Finding the share of N replaced by P that gives MgBe2N2 (P-3m1) a desired density

To find out which share of N replaced by P gives MgBe2N2 (P-3m1) a density of 2.75 g/cm³, within 0.02 g/cm³, we carry out a series of PET-OMAD-S calculations in UPET 0.3.1. Calculations are available only at the following settings: 0, 25, 50, 75 and 100 %.

At 50 %, the first run gives 2.70 g/cm³. The value is too low, and the direction to move is not yet known, so a second run follows at 0 %. It yields 3.08 g/cm³. The runs at 0 % and 50 % fall on either side of the target. A run at 25 %, between the two, gives 2.75 g/cm³. Since this agrees with 2.75 g/cm³ within the tolerance, the search is complete after three runs.